We ask at which share of Ga replaced by In the mean nearest-neighbour distance of GaAl3N4 (P3m1) reaches 1.9140 Å, within 0.0006 Å, and answer this with PBEsol calculations in VASP. Calculations are available only at the following settings: 0, 33.3, 66.7 and 100 %.

The search opens with a run at 33.3 %, which gives 1.9078 Å.

Being below the target, this result calls for a second run to fix the direction. At 0 %, the value is 1.9025 Å.

A linear estimate from the last two results places the target near 72 %. We therefore run at 66.7 %, the closest available setting, and obtain 1.9116 Å.

The direction was correct, though the step was not large enough. At 100 %, further on, the value is 1.9139 Å.

This meets the target of 1.9140 Å within the tolerance, which concludes the search after four runs.